Control of the band gap of CO2 (Pnma) by pressure

The target is a band gap of 12.17 eV ± 0.01 eV for CO2 (Pnma). The required pressure is found from DD-RSH-CAM runs in VASP 6.6.1. The underlying crystal structures were obtained by relaxation with HSE06+D3. Calculations are available only at 0, 0.5, 1, 1.5 and 2 GPa.

A first calculation at 2 GPa yields 12.09 eV.

Since the first run used an end setting and fell short, the remaining candidates lie on one side only. The next run, at 1 GPa, gives 12.17 eV.

This satisfies the tolerance, and the search is complete after two runs.